Biaxial strain in the (0001) plane needed for a given strain normal to the plane in Cd2AgAuBi2 (R3m)

For Cd2AgAuBi2 (R3m), the aim is to locate the biaxial strain in the (0001) plane at which the strain normal to the plane equals -0.9 % within 0.2 %. The runs below were done with SevenNet-l3i5 in SevenNet. For this question the available runs cover -1, -0.5, +0.5 and +1 % only.

The opening run is made at +1 % and comes out at -1.6 %.

Given that a crystal that is stretched in a plane usually gets thinner across it, a result that is too low calls for a move toward +0.5 %. The run there gives -0.8 %.

This result lies within the tolerance, and the search ends.